At what biaxial strain in the (110) plane is the density of Al2NiCu (P4/mmm) equal to 6.02 g/cm³, within 0.02 g/cm³? We settle this with PBE calculations in VASP 6.6.1. Only the settings -4.5, -3, -1.5 and 0 % can actually be computed here.

At -1.5 %, the first result is 5.89 g/cm³.
So far the result is too low. We know that stretching a crystal usually lowers its density. That points us to -3 %, and this run gives 6.01 g/cm³.
That meets the target, so we stop after two runs.